Task: find, among 13 arsenic-doped crystals, a crystal whose maximum gap near the Fermi level is 0.448 eV (tolerance 0.050 eV). Method: PBE+D3(BJ), program: VASP, one candidate per run. The table gives the change in volume per atom of the candidates, taken from earlier calculations.

```
candidate   crystal structure                                                              defect  change in volume (%)
Sb4S4I3Br                  Pm                                          As-doped, cell of 24 atoms                  0.73
WSeS                    P-6m2                                          As-doped, cell of 24 atoms                 −0.03
ZrHf2Se4S2                 Cm                                          As-doped, cell of 27 atoms                 −1.35
Sn4SeS7                  P3m1                                          As-doped, cell of 36 atoms                 −1.24
Se                     P3_121  As-doped, +3% biaxial strain in the (0001) plane, cell of 27 atoms                 −0.99
BiSbSe2I2              Pmn2_1                                          As-doped, cell of 24 atoms                 −0.35
W3MoSe8                  Pmm2                                          As-doped, cell of 24 atoms                 −0.84
W3MoTe2Se6               P3m1                                          As-doped, cell of 48 atoms                 −0.94
CrWSe2S2                 P3m1  As-doped, −2% biaxial strain in the (0001) plane, cell of 24 atoms                 −0.97
WMo3S8                   Pmm2                                          As-doped, cell of 24 atoms                 −0.32
HfO2                CdI2 type                                          As-doped, cell of 27 atoms                  8.36
MoSeS                   P-6m2                                          As-doped, cell of 24 atoms                 −0.48
SiS2                     Ibam                                          As-doped, cell of 36 atoms                  0.19
```

Earlier results for arsenic-doped crystals show that those with a larger change in volume per atom mostly have a larger maximum gap near the Fermi level. This guides the choice of the next candidate.

For As-doped ZrHf2Se4S2, the first candidate, the calculated maximum gap near the Fermi level is 0.201 eV. The last result is too low, so the next candidate has a larger change in volume per atom: As-doped WSeS, with −0.03 %. It gives 0.674 eV. From the last two results, a straight line places the target near a change in volume per atom of −0.66 %. Nearest among those left: As-doped W3MoSe8 (−0.84 %). Result: 0.527 eV. Linear estimate: change in volume per atom about −1.28 %. Nearest remaining candidate: As-doped Sn4SeS7, −1.24 %. Result: 0.437 eV. The result is within the tolerance, so this is the crystal that was looked for.